This entry searches 13 crystals of two elements for a volume per atom of 15.022 Å³ within 0.600 Å³, calculating one candidate at a time by SevenNet-0 in SevenNet. The table below gives the known mean atomic mass of all candidates.

```
candidate,structure,mean atomic mass (u)
Co3Rh,P-6m2,70
MnCo,P4/mmm,57
V2O3,Pnma,30
Fe2B,I4/mcm,41
BaSn2,CdI2 type,125
Ir2Se3,Pbcn,124
CaCu5,P6/mmm,60
MoN,P6_3/mmc,55
GeO2,C2/c,35
Al2Ni,P2_1/m,38
SnO2,Fddd,50
CaSe3,Pmm2,69
TiO2,P2_1/c,27
```

In earlier results for crystals of two elements, crystals with a higher mean atomic mass mostly had a larger volume per atom. I rely on this when picking the next candidate.

I start with BaSn2 and obtain 36.777 Å³. To bring the value down I take Fe2B, whose mean atomic mass of 41 u is lower. It yields 9.021 Å³. Drawing a straight line through the two latest results, I expect the target at a mean atomic mass of roughly 59 u. Among those left, CaCu5, at 60 u, is nearest, and I obtain 15.173 Å³. This is the crystal I was looking for.